Among 12 crystals that contain osmium, I looked for one with a maximum zone-centre phonon frequency without LO shift of 236 cm⁻¹ within 20 cm⁻¹, calculating the maximum zone-centre phonon frequency without LO shift with PBEsol in the unnamed code for one candidate at a time.

Earlier calculations provide the volume per atom for each of the candidates. These values are collected in the table below.

```
candidate  structure  volume per atom (Å³)
RuOsB4          Pmm2                 8.945
Ba2AlOsO6      Fm-3m                12.166
OsPb           P2_13                18.719
OsP2            Pnnm                14.554
ThOs2B2         Fddd                14.881
OsO2          rutile                10.519
Ba2GaOsO6      Fm-3m                12.614
OsAs2           Pnnm                16.805
Ca2GaOsO6      Fm-3m                11.429
Al2Os         I4/mmm                13.770
Ru3OsAs8        C2/m                16.610
OsSb2           Pnnm                21.268
```

The choice of candidates was guided by earlier results for crystals that contain osmium, in which a larger volume per atom was mostly accompanied by a lower maximum zone-centre phonon frequency without LO shift. I began with Ca2GaOsO6 and found a maximum zone-centre phonon frequency without LO shift of 888 cm⁻¹. That is too high. Moving to a larger volume per atom, I calculated OsSb2, whose volume per atom is 21.268 Å³, and found 233 cm⁻¹. This matches the target of 236 cm⁻¹ within the tolerance, so the search ended here after two runs.